### Ti (hcp): finding the pressure that gives the wanted Fermi velocity

We want the pressure that brings the Fermi velocity of Ti (hcp) to 3.08 ×10⁵ m/s, give or take 0.01 ×10⁵ m/s. Calculations with SCAN, run in VASP 6.6.1, are used to find it. We can run at 0, 5, 10 and 15 GPa and at no other settings.

We begin at 0 GPa, which gives 3.02 ×10⁵ m/s.

Value too low on the first run, at the limit of the range. With only one side left to try, 10 GPa is the obvious next step. It returns 3.13 ×10⁵ m/s.

The last two runs, joined by a straight line, point to roughly 5.5 GPa. Running at 5 GPa, the nearest available, gives 3.08 ×10⁵ m/s.

Inside the tolerance, so no further runs are needed. Three runs in all.